I ask at which share of Sn replaced by Pb the density of states near the Fermi level of CoSn2 (I4/mcm) reaches 0.70 states/eV per atom, within 0.02 states/eV per atom, and answer this with PBEsol calculations in the unnamed plane-wave code. Only the settings 0, 25, 50, 75 and 100 % could be computed, so the answer has to be chosen from among them.

A first calculation at 25 % results in 0.63 states/eV per atom. This is too low, and a single run does not show which direction to take, so I run a second calculation at 0 %. It gives 0.56 states/eV per atom. Following a straight line through the last two runs, the target should lie near 50 %. The nearest available setting, 50 %, gives 0.71 states/eV per atom. The result agrees with 0.70 states/eV per atom within the tolerance, which concluded the search. In total I made three runs.

The runs are summarized below in the order in which they were made.

| share replaced (%) | DOS within 0.4 eV of the Fermi level (states/eV per atom) |
|---|---|
| 25 | 0.63 |
| 0 | 0.56 |
| 50 | 0.71 |